### Which crystal fits? A target minimum direct gap among crystals that contain germanium

We search 12 crystals that contain germanium for a minimum direct gap of 4.36 eV, within 0.20 eV. Each candidate needs its own calculation. These use PBEsol in Quantum ESPRESSO. For each candidate, the mean nearest-neighbour distance is already known from previous calculations. The table collects them.

```
candidate                  mean nearest-neighbour distance (Å)
CsTlGe2Cl6 (P4/mmm)                                      2.787
ZrSi2GeO8 (P3m1)                                         1.675
Hf4NiPt3Ge4 (R3m)                                        2.583
Mg2SiGeO6 (R3)                                           1.853
Zr2HfGeO8 (P-4m2)                                        2.007
BaGeO3 (P6_3mc)                                          2.090
Al2Ga2GeO8 (C2/m)                                        1.845
Li2ZnGeO4 (C2/m)                                         1.967
MgGeSnS3 (P3m1)                                          2.683
Y2TiGeO6 (R32)                                           1.984
GeSnO3 (cubic perovskite)                                2.170
GePbTeSe (R3m)                                           2.913
```

Earlier results for crystals that contain germanium show a trend. Those with a larger mean nearest-neighbour distance mostly have a smaller minimum direct gap. We use this to choose the next candidate. The first candidate is Y2TiGeO6. Its minimum direct gap comes out as 0.81 eV. The last result is too low. We therefore try ZrSi2GeO8, whose mean nearest-neighbour distance of 1.675 Å is smaller. This gives 4.39 eV. This crystal meets the tolerance. The search ends after two runs.